This search looks for a crystal with an ionisation energy of 3.66 eV, within 0.10 eV, among 10 films with (110) faces. Each candidate in turn gets a PBE calculation in SIESTA. All calculations use structures relaxed beforehand with r2SCAN. Earlier calculations give the band gap of each candidate, as listed below.

```
candidate,crystal structure,film,band gap (eV)
Al2AsP(110),Pmn2_1,6.8 Å,1.788
ZrCoSb(110),half-Heusler,4.3 Å,0.165
GaSb(110),zinc blende,4.4 Å,1.055
Ba2YNbO6(110),Fm-3m,6.0 Å,2.644
GeO2(110),rutile,15.6 Å,1.483
MgO(110),zinc blende,16.3 Å,2.987
AlAs(110),zinc blende,14.1 Å,0.911
Sc4InN5(110),I4/mmm,9.1 Å,0.864
YN(110),rock salt,10.3 Å,0.542
Cs2PtBr6(110),Fm-3m,7.8 Å,1.516
```

The choice follows a trend in earlier results for films with (110) faces: where the band gap is larger, the ionisation energy is mostly higher as well.

The search begins with Al2AsP(110). Its ionisation energy comes out at 5.43 eV. This is too high, so the next candidate has a smaller band gap: YN(110), at 0.542 eV. It gives 2.46 eV. A straight line through the last two results puts the target at a band gap of about 1.045 eV. Of the remaining candidates, GaSb(110) comes nearest (1.055 eV) and gives 4.68 eV. The last two results suggest, by a linear estimate, a band gap of about 0.819 eV, so the next candidate is Sc4InN5(110) (0.864 eV). Its result is 3.62 eV. This crystal matches the target of 3.66 eV, so no further candidate is needed.